Among 12 crystals of three elements, the aim is to find one with a density of 7.512 g/cm³, within 0.300 g/cm³, by calculating the density with PET-OMAD-S in UPET for one candidate after another. The following table gives the known mean atomic mass of each candidate.

```
candidate         structure  mean atomic mass (u)
ZnBe3Se4              P-43m                  51.0
TaNbSi                 P3m1                 100.6
TaNbSb2                  Pc                 129.3
AlB12C2                R-3m                  12.0
Al2NiPt              P4/mmm                  76.9
MgCdTe2               P-4m2                  98.0
Si4Ge3C                  Pm                  42.8
In2Cu3Ge               Amm2                  82.2
Li3BiO4               I-43m                  36.7
Cu6AuPt               Fm-3m                  96.7
Sc4In3N7                R3m                  44.5
ZrSnO3     cubic perovskite                  51.6
```

For crystals of three elements, earlier results indicate that the density is mostly higher where the mean atomic mass is higher. The search uses this as a guide.

To begin with, Si4Ge3C is calculated and yields 3.926 g/cm³. Next, because the value is too low, comes Cu6AuPt, whose mean atomic mass of 96.7 u is higher. Its result is 12.817 g/cm³. A straight line through the last two results puts the target at a mean atomic mass of about 64.5 u. Of those left, Al2NiPt comes nearest (76.9 u), and it gives 9.726 g/cm³. Taking a straight line through the last two results, a mean atomic mass of about 62.7 u should meet the target. This makes ZrSnO3, at 51.6 u, the next choice, and it gives 6.100 g/cm³. No crystal was found. According to the guiding rule and the values computed so far, the wanted structure should have a mean atomic mass between 51.6 u and 76.9 u, but no untried candidate has a value in that range. The closest result was the 6.100 g/cm³ obtained for ZrSnO3.